This search aimed to find, among 11 crystals that contain cadmium, one whose band gap came within 0.2 eV of 1.8 eV. Each candidate was calculated in turn with GLLB-SC using GPAW 26.7.0. These calculations were based on structures that had earlier been relaxed with PBEsol.

The table below gives the mean atomic mass of every candidate, which was known beforehand.

| candidate | mean atomic mass (u) |
|---|---|
| Mg4ZnCdAs4 (Pm) | 57.5 |
| Cd4SeS3 (Cm) | 78.1 |
| CdAl2O4 (spinel) | 32.9 |
| In2CdSe4 (P-42m) | 94.0 |
| MgCdTe2 (P-4m2) | 98.0 |
| SrCdF4 (P4/nmm) | 46.0 |
| Mg2Zn3CdS6 (P31m) | 45.8 |
| Zn4CdS5 (P3m1) | 53.4 |
| Cd4TeSe3 (P3m1) | 101.8 |
| MgCd2SeS2 (I-4m2) | 65.4 |
| ZnCdH2F2 (Cmmm) | 36.3 |

For crystals that contain cadmium, a higher mean atomic mass had mostly coincided with a smaller band gap in earlier results, so candidates were selected with this in mind. The calculation for Mg2Zn3CdS6, the first candidate, gave 3.9 eV. Since the result was too high, the next candidate was chosen with a higher mean atomic mass. This was Cd4SeS3 (78.1 u), which gave 2.1 eV. The result was too high. A candidate with a higher mean atomic mass was therefore chosen, In2CdSe4 at 94.0 u, and it gave 1.9 eV. This was the crystal that had been sought, and the search ended there.